To find a crystal among 11 crystals that contain titanium whose maximum zone-centre phonon frequency without LO shift equals 236.6 cm⁻¹ within 10.0 cm⁻¹, we calculated the maximum zone-centre phonon frequency without LO shift candidate by candidate using PBE in SIESTA 5.4.2.

Earlier calculations provide the volume per atom for each candidate, and these values are collected in the following table.

| candidate | volume per atom (Å³) |
|---|---|
| HfTiC2 (P4/mmm) | 11.5 |
| TiRu2Mo (P4/mmm) | 14.8 |
| TiCdCu2S4 (I-42m) | 20.6 |
| TiAlIrRu (P4mm) | 14.3 |
| TiMoS4 (Cmmm) | 19.3 |
| TiSi2 (Fddd) | 14.2 |
| Ti3Mo (Fm-3m) | 16.6 |
| TiC (zinc blende) | 13.3 |
| TiCo3 (Cu3Au type) | 11.6 |
| TiO2 (fluorite) | 9.4 |
| TiPtGe (half-Heusler) | 18.0 |

For crystals that contain titanium, a larger volume per atom has mostly been found alongside a lower maximum zone-centre phonon frequency without LO shift in earlier results, which informed the order in which candidates were examined.

We began with TiAlIrRu, for which the calculation yields 400.8 cm⁻¹. The value exceeds the target, and we therefore selected TiPtGe, whose volume per atom of 18.0 Å³ is larger. Its calculation gives 240.5 cm⁻¹. With agreement within the tolerance, this crystal is the one sought, found after two runs.